The shear strain ε_yz at which the shortest interatomic distance of Ag (fcc) equals 2.933 Å, to within 0.004 Å, is found by calculations in the unnamed plane-wave code with PBE. Runs can be carried out at -2.82, -2.25, -1.59 and 0 % and at no other setting.

First run: -2.25 %, result 2.868 Å.

Too low, direction unknown. Second run at 0 %: 2.934 Å. The deviation from the target 2.933 Å is within the tolerance. The search ends here.